# The density of InBAsP (P3m1) as a function of biaxial strain in the (10-10) plane

Calculations with PET-OMAD-S, run in UPET, were set up to find the biaxial strain in the (10-10) plane at which the density of InBAsP (P3m1) reached 5.100 g/cm³, give or take 0.010 g/cm³. Only a fixed set of settings was available for the simulations: -1.6, -0.8, 0, +0.8 and +1.6 %.

A first calculation at 0 % yielded 5.042 g/cm³. With the current value too low, the search drew on a basic fact: stretching a crystal usually lowers its density. Following it, the next run was made at -0.8 % and gave 5.097 g/cm³. With that, the target of 5.100 g/cm³ was met, and the search stopped.